My aim was to find the biaxial strain in the (11-20) plane for which the mean nearest-neighbour distance of MgSnN2 (P3m1) comes to 2.0653 Å with an accuracy of 0.0009 Å. I did this with MACE-MPA-0 in MACE. The settings available to me were -1.6, -0.8, 0, +0.8 and +1.6 %, and no others.

The first calculation was at +1.6 %, and the result was 2.0727 Å.

The value so far was too high. Since stretching a crystal usually moves its atoms apart, I moved to 0 %, which gave 2.0654 Å. That is close enough to the target of 2.0653 Å, and the search ended after two runs.